Looking for the share of Cl replaced by F that puts the density of Cs2InAgCl6 (Fm-3m) at 4.5 g/cm³ to within 0.1 g/cm³, using PET-MAD-S 1.6 calculations in UPET. The available settings are limited to 0, 33.3, 66.7, 83.3 and 100 %, and the answer must be sought among these.

Starting point 0 %, result 4.0 g/cm³. First run was at the edge of the available settings, and the value fell short. That leaves only settings on one side to try. Running 33.3 % next: 4.3 g/cm³. The linear estimate says about 56 %. We ran the nearest available setting, 66.7 %, and got 4.5 g/cm³. Close enough to 4.5 g/cm³, so we're done.